The aim is to determine the biaxial strain in the (0001) plane for which Cs6CuAuO2 (P-6m2) attains a mean nearest-neighbour distance of 2.9916 Å, within a tolerance of 0.0010 Å. The calculations are carried out in Quantum ESPRESSO with PBEsol. Calculations are available only at the following settings: -1, -0.5, 0, +0.5 and +1 %.

A first calculation at -0.5 % returns 2.9740 Å. So far the result is too low. It is known that stretching a crystal usually moves its atoms apart. The search therefore moves to +0.5 %, which yields 2.9858 Å. A straight line through the last two runs reaches the target at about +0.99 %. The nearest available setting is +1 %, which gives 2.9915 Å. The deviation from the target is within the tolerance, and the search stops here.